### A survey of crystals that contain iodine for a prescribed effective hole mass

To find a crystal with an effective hole mass of 0.33 mₑ, within 0.08 mₑ, among 11 crystals that contain iodine, the candidates are calculated successively with PBEsol in Quantum ESPRESSO.

The table below lists the minimum direct gap of each candidate, taken from earlier calculations.

\begin{tabular}{lr}
\hline
candidate & minimum direct gap (eV) \\
\hline
Cs2SnPbI6 (P4/mmm) & 0.58 \\
KI (CsCl type) & 3.71 \\
Cs2IBrO6 (Cm) & 3.08 \\
NaLiI2O6 (Pc) & 2.26 \\
Rb2SnPbI6 (P4/mmm) & 0.56 \\
AgIO3 (P6\_3) & 2.06 \\
SrLi4Se2I2 (P4/mmm) & 2.00 \\
CsSnI2Br (Pmmm) & 1.49 \\
Na2SnPbI6 (P4/mmm) & 0.51 \\
Ca2PI (R-3m) & 1.76 \\
CsS3I (R3m) & 1.41 \\
\hline
\end{tabular}

Earlier results for crystals that contain iodine show that those with a larger minimum direct gap mostly have a larger effective hole mass, and this guides the choice of candidates.

The first candidate is NaLiI2O6, for which the effective hole mass comes out as 1.52 mₑ. Being too high, this value points to a crystal with a smaller minimum direct gap. Cs2SnPbI6, with 0.58 eV, is calculated next and gives 0.06 mₑ. The result lies below the target. A candidate with a larger minimum direct gap is therefore selected, namely CsSnI2Br, at 1.49 eV, and its calculation yields 0.28 mₑ. This crystal thus satisfies the criterion, and the search ends here.